Using VASP with TM, we calculate the formation energy of 11 crystals of space group Pm-3m one at a time, until one reaches -0.626 eV/atom within 0.030 eV/atom.

For each candidate, the volume per atom from earlier calculations is as follows.

```
candidate  volume per atom (Å³)
Ta3WC4                   10.839
Y3CuN                    21.001
Ta3VC4                   10.605
Hg3PbTe4                 28.902
Sn3PbTe4                 31.715
Cd3PbTe4                 28.743
Zn3PbTe4                 25.453
ZrTa3C4                  11.409
Ge3PbTe4                 27.958
Y3ZnN                    21.404
Y3CdN                    22.175
```

Among crystals of space group Pm-3m, a larger volume per atom has mostly gone with a higher formation energy in earlier results, and the search uses this as a guide.

The first candidate is Cd3PbTe4, with a formation energy of -0.276 eV/atom. With the result too high, we turn to Y3CuN, which has a smaller volume per atom (21.001 Å³). Result: -0.647 eV/atom. That matches the target of -0.626 eV/atom, and the search among crystals stops here.